Which biaxial strain in the (001) plane brings the volume per atom of TiW (P2_1/m) to 15.554 Å³, within 0.009 Å³? Calculations with LDA, carried out in VASP 6.6.1, settle this. Calculations can be run only at the settings 0, +0.5, +1 and +1.5 %.

At 0 %, the calculation yields 15.372 Å³. The value so far is too low. It is known that stretching a crystal usually gives it more volume. The next setting is therefore +0.5 %, on the side this points to. It gives 15.434 Å³. A linear estimate from the last two runs puts the target near +1.47 %. We run at +1.5 %, the closest available setting, and obtain 15.559 Å³. With this result the target is met within the tolerance. In total the search took three runs.